Our goal here: a density of 4.01 g/cm³ for Si6Ge5C (P3m1), within 0.02 g/cm³, by choosing the right biaxial strain in the (0001) plane. All runs are done with PET-MAD-S 1.6 in UPET. Calculations are limited to this set: -3, -1.5, 0, +1.5 and +3 %.

Our starting point is 0 %, with a result of 3.87 g/cm³. A value that is too low has to be corrected, and because stretching a crystal usually lowers its density, the correction means going to -3 %. That run gives 4.06 g/cm³. With the target between the results at -3 % and 0 %, the next setting is -1.5 %, which gives 3.97 g/cm³. Between -3 % and -1.5 % there is no further setting to try, and neither of them lands within the tolerance of the target. Of the two, -1.5 % comes closest with 3.97 g/cm³. If we draw a straight line between the results, 4.01 g/cm³ is reached at about -2.2 %.

To keep track of what was done, the runs are summarised here in the order they were made.

| strain (%) | density (g/cm³) |
|---|---|
| 0 | 3.87 |
| -3 | 4.06 |
| -1.5 | 3.97 |